## Biaxial strain in the (001) plane as a control on the density of Zn3Cd3Te5S (Cm)

This search looks for the biaxial strain in the (001) plane that brings the density of Zn3Cd3Te5S (Cm) to 5.78 g/cm³ within 0.01 g/cm³. All runs use Stillinger-Weber in LAMMPS. The available settings were limited to -1.5, -1, -0.5 and 0 %.

The search begins at 0 %, with a result of 5.67 g/cm³. The value so far is too low. Since stretching a crystal usually lowers its density, the next setting is -1 %, which gives 5.74 g/cm³.

According to a straight line through the two latest runs, the target should be met near -1.57 %. The nearest setting, -1.5 %, gives 5.77 g/cm³. That result lies close enough to 5.78 g/cm³, so no further run is needed.